To find the pressure that brings the band gap of SrO (rock salt) to 3.15 eV (within 0.01 eV), I ran a series of PBEsol calculations with VASP 6.6.1. Only the following settings are available for the runs: 0, 4, 8, 12 and 16 GPa.

At 8 GPa the result is 3.08 eV. Too low, but a single run doesn't show the trend. A second run at 0 GPa gives 3.15 eV. The result is within the tolerance around the target, which ends the search after two runs.